A search of crystals of three elements by band gap

There are 9 crystals of three elements to choose from. The target is a band gap of 5.9 eV, with a tolerance of 0.2 eV. The candidates are calculated one after another with PBEsol0 in VASP. The structures used here come from an earlier relaxation with HSE06.

The mean atomic mass is already known for every candidate. It is listed in the table below.

```
candidate  structure  mean atomic mass (u)
CsSnI3          Cmcm                126.46
Si2N2O        Cmc2_1                 20.04
LiTaO3           R3c                 47.18
Pb2TeS          R-3m                143.51
CsCaI3          Cmcm                110.74
ZrSiS4      I4_1/amd                 41.26
CsBaI3          Cmcm                130.19
CsPbI3          Cmcm                144.16
Pb2SeS          R-3m                131.36
```

The choice of candidate follows earlier results. For crystals of three elements, the band gap mostly falls as the mean atomic mass rises.

1. The first candidate is CsBaI3. Its band gap comes out as 5.4 eV.
2. This result is too low. So the next candidate should have a lower mean atomic mass. I chose CsSnI3, with a mean atomic mass of 126.46 u. It gives 3.0 eV.
3. The result for CsSnI3 moved away from the target, against the rule of thumb. So the mean atomic mass is not all that counts. The search continues. Since the value is too low, the search moves to a lower mean atomic mass. The next candidate is LiTaO3, with 47.18 u. It gives 6.0 eV.

This crystal meets the target. No further candidates need to be checked.